### Setting the change in volume per atom of NbSi4Ge2C3 (P3m1) by varying the pressure

We search for the pressure that sets the change in volume per atom of NbSi4Ge2C3 (P3m1) to −4.200 % within 0.300 %. Each run uses PBEsol in VASP 6.6.1. Calculations are available only at 3, 6, 9 and 12 GPa.

We begin with 12 GPa, which gives −7.356 %. The opening run, at an extreme setting, returns too low a value. This leaves settings on one side only. With 9 GPa, the result is −5.758 %. A linear estimate places the target near 6.1 GPa. The closest available setting is 6 GPa. The run gives −4.033 %. The target, −4.200 %, is thus met within the tolerance. In total the search took three runs.